**Finding a crystal with a set band gap among crystals that contain tin**

Among 17 crystals that contain tin, we look for one with a band gap of 2.26 eV, to within 0.08 eV. Calculations use HSE06 in the unnamed plane-wave code, one candidate per run. The crystal structures had been relaxed with PBE+D3(BJ) before these calculations. The mean atomic mass of each candidate is already known and listed below:

| candidate | mean atomic mass (u) |
|---|---|
| Sn2SeS3 (P3m1) | 69 |
| HfSnSe2S2 (Cm) | 87 |
| SnSeS (P-3m1) | 77 |
| MoSnTe2Se2 (P-6m2) | 105 |
| VSnTe4 (P2/m) | 113 |
| WSnS4 (P2/m) | 72 |
| GeSnSe2S2 (P2_1/m) | 69 |
| HfSnS4 (P-3m1) | 71 |
| HfSnS4 (P3m1) | 71 |
| CdSnO2 (Imma) | 66 |
| CdSnO2 (Pm) | 66 |
| VSnSe4 (P2/m) | 81 |
| Pt3SnSe7S (P3m1) | 107 |
| SnS2 (CdI2 type) | 61 |
| NbSnS4 (P2/m) | 57 |
| CdSnO2 (P4/nmm) | 66 |
| ZnSnO2 (P4mm) | 54 |

We choose candidates with one rule in mind: in earlier results for crystals that contain tin, those with a higher mean atomic mass mostly had a smaller band gap. First up is HfSnSe2S2, which gives 1.35 eV. That's too low, so next is a crystal with a lower mean atomic mass: Sn2SeS3, at 69 u. It gives 1.50 eV. The result is below the target, which points to a crystal with a lower mean atomic mass. For NbSnS4, with a mean atomic mass of 57 u, the value obtained is 0.00 eV. With NbSnS4, the value moved the wrong way despite the guide, which shows that the mean atomic mass does not decide everything. We carry on. Because the result is too low, ZnSnO2 is calculated next. Its mean atomic mass of 54 u is lower, and it yields 2.25 eV. The value is within the tolerance, so the search ends with this crystal after four runs.